This section describes a search among 13 crystals that contain gold for a longitudinal speed of sound of 2.94 km/s, within a tolerance of 0.08 km/s. Each candidate was calculated in turn with r2SCAN as implemented in VASP. The following table gives the known mean atomic mass of each candidate.

\begin{tabular}{lrr}
\hline
candidate & structure & mean atomic mass (u) \\
\hline
GaAuTe2 & I-42d & 130 \\
Au3Rh & Cu3Au type & 173 \\
AlAuTe2 & I-42d & 120 \\
AuRh3 & Cu3Au type & 126 \\
InAu2Sn & P-6m2 & 157 \\
RbAu & CsCl type & 141 \\
In2Au & antifluorite & 142 \\
BaAuBi & P6\_3/mmc & 181 \\
ScAuSn & half-Heusler & 120 \\
SrAuO2 & P4/mmm & 79 \\
AuPd3 & Cu3Au type & 129 \\
AuSi & NiAs type & 113 \\
AuPb & NiAs type & 202 \\
\hline
\end{tabular}

Among crystals that contain gold, a higher mean atomic mass mostly goes with a lower longitudinal speed of sound, according to earlier results. This guides which candidate to try next.

The search begins with ScAuSn. Its longitudinal speed of sound is 4.37 km/s.

The value lies above the target. A crystal with a higher mean atomic mass is therefore next: Au3Rh, whose mean atomic mass is 173 u. It gives 3.44 km/s.

A linear estimate from the last two results places the target near a mean atomic mass of 201 u. The closest remaining candidate is AuPb, at 202 u, which gives 2.62 km/s.

Fitting a straight line to the last two results gives a mean atomic mass of about 191 u for the target. The next candidate is BaAuBi (181 u), the nearest one remaining, which gives 2.89 km/s.

This crystal therefore meets the requirement, and no further candidates need to be calculated.